Using MACE-MPA-0+D3(BJ) in MACE 0.3.16, candidates from 15 crystals of space group P3m1 are calculated one after another to find a shear modulus of 5 GPa, within 1 GPa.

Listed below is the mean nearest-neighbour distance of every candidate, as obtained in earlier calculations.

```
candidate	mean nearest-neighbour distance (Å)
Ga2SeS	2.404
Al2SeS	2.379
Ga2BiN3	2.050
Ga6As5N	2.327
In2SeS	2.597
ZrHf2Se5S	2.645
Zn2Cd4SeS5	2.454
AlGaPN	2.028
In8Se7S	2.645
In4I3Cl	3.068
ZnHg2Te2S	2.655
Ga4SbAs2P	2.446
MgZn4Cd3O8	2.012
CdHgTeSe	2.710
InAlN2	1.948
```

Among crystals of space group P3m1, a larger mean nearest-neighbour distance has mostly gone with a lower shear modulus in earlier results. The choice of candidates follows this trend.

1. First in line is ZrHf2Se5S, whose shear modulus is 24 GPa.
2. With the result too high, In4I3Cl is chosen for its larger mean nearest-neighbour distance of 3.068 Å. It yields 5 GPa.

With this result, the crystal sought has been found.